Screening crystals that contain zinc for a target formation energy

Which of 8 crystals that contain zinc has a formation energy of −0.2918 eV/atom, within 0.0700 eV/atom? The formation energy is calculated with PBEsol in CP2K, one candidate at a time.

For every candidate, the mean nearest-neighbour distance is already available from previous calculations and is listed below.

| candidate | structure | mean nearest-neighbour distance (Å) |
|---|---|---|
| ZnPb3Se4 | R-3m | 2.946 |
| ZnS | NiAs type | 2.526 |
| ZnHgAs | half-Heusler | 2.787 |
| MgZn2S3 | P3m1 | 2.341 |
| ZnAuAs | half-Heusler | 2.655 |
| Mg3ZnO4 | R-3m | 2.124 |
| ZnSiN2 | Pna2_1 | 1.820 |
| ZnIn2O4 | spinel | 2.079 |

Earlier results for crystals that contain zinc show that those with a larger mean nearest-neighbour distance mostly have a higher formation energy. This guides the choice of candidates. First run: ZnS, giving −0.5711 eV/atom. Too low, so next comes a crystal with a larger mean nearest-neighbour distance: ZnHgAs, at 2.787 Å. It gives 0.2184 eV/atom. From the last two results, a linear estimate puts the target near a mean nearest-neighbour distance of 2.618 Å. The next candidate is therefore ZnAuAs, with 2.655 Å. It gives 0.1195 eV/atom. The search stops here. To reach the target of −0.2918 eV/atom, the crystal should have a mean nearest-neighbour distance between 2.526 Å and 2.655 Å. No untried candidate lies in this window. The nearest value came from ZnS: −0.5711 eV/atom.